### The strain along [111] under uniaxial stress at which BP (zinc blende) reaches a given Young's modulus

Using PBEsol in Quantum ESPRESSO, we look for the strain along [111] under uniaxial stress that gives BP (zinc blende) a Young's modulus of 364 GPa, within 1 GPa. Only a discrete set of settings can be examined here, namely -2.4, -1.2, 0, +1.2 and +2.4 %.

A first calculation at 0 % yields 371 GPa. Too high, then. To learn which way the value moves, a second run is made at +2.4 %, yielding 356 GPa. A straight line through the last two points meets the target at about +1.1 %. The nearest available setting, +1.2 %, yields 364 GPa. With this result inside the tolerance, the search is complete. It took three runs.